The objective is to find, among 11 crystals of space group P3m1, a crystal whose effective electron mass is 0.42 mₑ within 0.02 mₑ. Each candidate is calculated separately with PBE in ABINIT. The following table summarises the minimum direct gap of the candidates, taken from earlier calculations.

| candidate | minimum direct gap (eV) |
|---|---|
| ScAlGa2N4 | 2.38 |
| Al5GaSb6 | 0.59 |
| Si3GeC4 | 2.68 |
| AlBSbP | 1.09 |
| BeCdSeS | 1.03 |
| MgZn2SeS2 | 1.59 |
| MgZn5Cd2Se8 | 0.87 |
| ScGaIn2N4 | 0.83 |
| Mg3Se2S | 2.58 |
| Ga2InB3N6 | 0.72 |
| Mg4SiGeO8 | 3.83 |

Among crystals of space group P3m1, a larger minimum direct gap has in earlier results mostly gone with a larger effective electron mass. The choice of candidates is guided accordingly.

For ScAlGa2N4, the first candidate, the calculated effective electron mass is 0.23 mₑ.

Since the result falls short of the target, the next candidate should have a larger minimum direct gap. This is Mg4SiGeO8 (3.83 eV), which gives 0.42 mₑ.

This crystal matches the target of 0.42 mₑ within the tolerance. The search ends after two runs.